The task: find, among 8 crystals of space group R-3m that contain sulfur, a crystal whose band gap is 1.814 eV, within 0.060 eV. Each candidate gets its own PBE calculation in FLEUR MaX-R8.1. The calculations start from crystal structures that r2SCAN has already relaxed.

For each candidate, the table gives the known mean atomic mass.

| candidate | mean atomic mass (u) |
|---|---|
| TlBiS2 | 119.37 |
| In2TeS | 97.32 |
| KInS2 | 54.51 |
| MgCdS2 | 50.21 |
| YTlS2 | 89.35 |
| Rb4TeS | 83.59 |
| Pb4Se3S | 137.22 |
| InTlS2 | 95.83 |

For crystals of space group R-3m that contain sulfur, earlier results link a higher mean atomic mass to a smaller band gap in most cases. We let this steer the search.

For YTlS2, our first candidate, the band gap is 1.512 eV. Since the value lies below the target, we move to a lower mean atomic mass and take Rb4TeS, at 83.59 u. It yields 1.794 eV. The result lies within the tolerance of the target, which makes this the crystal we seek.